At what biaxial strain in the (001) plane does the volume per atom of Ta3Nb3Br16 (Cm) come to 26.130 Å³, within 0.030 Å³? To answer this, we carried out rev-vdW-DF2 calculations with CP2K 2026.2. Runs could be performed only at -0.5, 0, +0.5 and +1 %.

The search begins at 0 %, with a result of 25.732 Å³. Our value is too low. We know that stretching a crystal usually gives it more volume, so the next setting to try is +0.5 %, and it yields 25.920 Å³. A straight line through the last two runs reaches the target at about +1.06 %. The nearest available setting is +1 %, which gives 26.116 Å³. The result falls within the tolerance, which completes the search after three runs.